Target: a band gap of 1.824 eV, within 0.200 eV, among 14 crystals of space group P-1. Each candidate is calculated in turn with PBE in Quantum ESPRESSO 7.5. Structural relaxation preceded these calculations and was done with PBEsol.

The candidates, with their known mean atomic mass:

| candidate | mean atomic mass (u) |
|---|---|
| NbMo3 | 95.2 |
| Sc6Al4GaInN12 | 30.4 |
| Ta2NbWSe8 | 105.9 |
| ZrHf3O8 | 62.9 |
| TiGeSn2O8 | 40.5 |
| V2O5 | 26.0 |
| ZnAl3In | 52.2 |
| Ge2Sb2Te5 | 114.1 |
| TiSnSe4O12 | 37.5 |
| La4Sc3InO12 | 49.9 |
| TaNb2WO8 | 56.5 |
| Al3In2 | 62.1 |
| Ba3Ge2B6O16 | 32.5 |
| KMoS2 | 49.8 |

Among crystals of space group P-1, a higher mean atomic mass has mostly gone with a smaller band gap in earlier results. The search uses this as a guide.

We start with Sc6Al4GaInN12, which gives 1.154 eV.

The result is too low. Next is V2O5, whose mean atomic mass is lower (26.0 u), giving 1.900 eV.

This is within tolerance of the target, 1.824 eV, so this crystal is the one sought. The search took two runs.